The question here is which of 11 crystals that contain silicon has an estimated Vickers hardness of 3.48 GPa, within 0.20 GPa. I calculated the estimated Vickers hardness for one candidate at a time with PET-OMat-S in UPET 0.3.1. The volume per atom of each candidate is known from earlier calculations and is listed in the following table.

```
candidate,volume per atom (Å³)
Si5Sn3 (P-43m),25.79
SiGe3Sn2 (Cm),27.22
Si8GeC (R3m),18.63
SiSn4 (R-3m),33.21
SiGe5C2 (P-42m),17.08
Si3Sn4C (Pmm2),24.68
SiGe5Sn6 (Cm),29.71
Si3GeSn2 (Imm2),25.75
Si3Ge7 (Imm2),22.68
Si2Sn (I4_1/amd),25.08
SiC (I2_12_12_1),11.18
```

Earlier results show a tendency among crystals that contain silicon: a larger volume per atom mostly goes with a lower estimated Vickers hardness. This served as a guide for the choice.

A first calculation for SiGe5C2 gave 8.89 GPa.

The value was too high. Si5Sn3 has a larger volume per atom (25.79 Å³) and gave 5.73 GPa.

I estimated the required volume per atom at about 31.99 Å³ with a straight line through the last two points. SiSn4, at 33.21 Å³, was the closest match left and gave 3.47 GPa.

This crystal is the one that was sought, and the search ended after three runs.